Candidates are taken from 8 films with (0001) faces and calculated one by one with VASP at the PBEsol level, until one has a surface energy within 0.070 J/m² of 0.358 J/m². Values of the mean nearest-neighbour distance, known from earlier calculations, are:

```
candidate       crystal structure    film  mean nearest-neighbour distance (Å)
LiFe6Ge4(0001)               R-3m  19.1 Å                                 2.43
Ni(0001)                      hcp   4.0 Å                                 2.41
HgSn3(0001)              P6_3/mmc   8.2 Å                                 3.18
In3Ag2(0001)                P-3m1  17.5 Å                                 2.84
Co2Ru(0001)             CdI2 type  18.3 Å                                 2.47
MgCd3(0001)              P6_3/mmc  10.0 Å                                 3.06
Al3Ni2(0001)                 R-3m   9.9 Å                                 2.48
In2O3(0001)                  R-3c   4.8 Å                                 2.03
```

Among films with (0001) faces, a larger mean nearest-neighbour distance has mostly gone with a lower surface energy in earlier results, and the search uses this.

1. The search starts with MgCd3(0001), which gives 0.545 J/m².
2. Too high. Next candidate with a larger mean nearest-neighbour distance: HgSn3(0001) (3.18 Å), result 0.401 J/m².

The result matches 0.358 J/m², so this crystal is the one sought. The search ends after two runs.